The question is at which biaxial strain in the (001) plane the volume per atom of Cu3SbTe4 (I-42m) comes to 28.41 Å³, within 0.04 Å³. It was answered by calculations with r2SCAN using VASP 6.6.1. Results can be obtained at 0, +1, +2 and +3 %, and at no other settings.

Initially, a value of 27.90 Å³ was obtained at 0 %. Because stretching a crystal usually gives it more volume, a value that is too low indicates on which side the next setting should lie. Accordingly, +2 % was tried, with a result of 28.31 Å³. Since the last step approached the target without reaching it, the setting was moved further, to +3 %, yielding 28.50 Å³. The search was concluded without success. Neighbouring settings +2 % and +3 % give results on either side of 28.41 Å³, but outside the tolerance. A linear estimate puts the target at roughly +2.5 %, while the best available result is 28.50 Å³, for +3 %.

In the following table, each run is listed in the order of its execution.

```
strain (%)	volume per atom (Å³)
0	27.90
2	28.31
3	28.50
```